Here we have 13 crystals that contain zirconium, and we want the one whose longitudinal speed of sound is 7.09 km/s, within 0.07 km/s. We'll compute longitudinal speed of sound candidate by candidate with MACE-MPA-0 in MACE 0.3.16.

Here is the volume per atom of each candidate, from earlier calculations:

| candidate | structure | volume per atom (Å³) |
|---|---|---|
| KScZr2O6 | Pmm2 | 14.82 |
| Zr10SiSb6As | P-31m | 21.20 |
| Zr2Hf3O10 | I4/mmm | 11.11 |
| Zr2Al12WMo | Pmmm | 15.84 |
| Mg2ZrHfO6 | P4/mmm | 13.78 |
| ZrVN2 | R-3m | 10.39 |
| ZrTiV2N4 | P2/m | 9.73 |
| ZrHgS3 | R-3c | 23.44 |
| Zr2HfS6 | P-3m1 | 18.43 |
| ZrHfTi2Si8 | Cm | 15.36 |
| ZrMoN2 | R-3m | 11.31 |
| ZrHf2CN2 | I4mm | 12.04 |
| ZrMoSi | P-62m | 16.82 |

For crystals that contain zirconium, a larger volume per atom has mostly gone with a lower longitudinal speed of sound in earlier results, so that's a useful guide here.

First up is ZrTiV2N4: 7.85 km/s. The value being too high, the search turns to Mg2ZrHfO6, which has a larger volume per atom (13.78 Å³). Its calculated value is 7.10 km/s. Mg2ZrHfO6 comes out at 7.10 km/s, within range of 7.09 km/s. We're done after two runs.